This exercise looks for a shear modulus of 85 GPa, within 5 GPa, among 11 crystals of space group Pm that contain nitrogen. Candidates are run one after the other with PET-OMat-S in UPET.

Earlier calculations give the formation energy for every candidate. These values are collected in the following table.

| candidate | formation energy (eV/atom) |
|---|---|
| ZrHf2BCN | -1.1465 |
| Al4B4P3N5 | -0.5115 |
| ScInN2 | -0.8238 |
| ScGa2InN4 | -0.6298 |
| ZnAl2SnN4 | -0.6636 |
| HfTi5C3N3 | -1.3555 |
| AlGaSbN | -0.2224 |
| Ta2NbCN2 | -0.8581 |
| Al2Ga4P3N3 | -0.4480 |
| GaIn2N3 | -0.1023 |
| AlIn7Sb2N6 | 0.0722 |

Among crystals of space group Pm that contain nitrogen, a higher formation energy has mostly gone with a lower shear modulus in earlier results. The search uses this to choose candidates.

1. Starting with HfTi5C3N3, we get 172 GPa.
2. This is too high, so the next candidate has a higher formation energy: ScGa2InN4, with -0.6298 eV/atom. It gives 69 GPa.
3. The last two results, joined by a straight line, point to a formation energy near -0.7425 eV/atom. Running ZnAl2SnN4, whose formation energy of -0.6636 eV/atom is the nearest among those left, gives 88 GPa.

With this result the target of 85 GPa is met, and the search among the crystals is complete.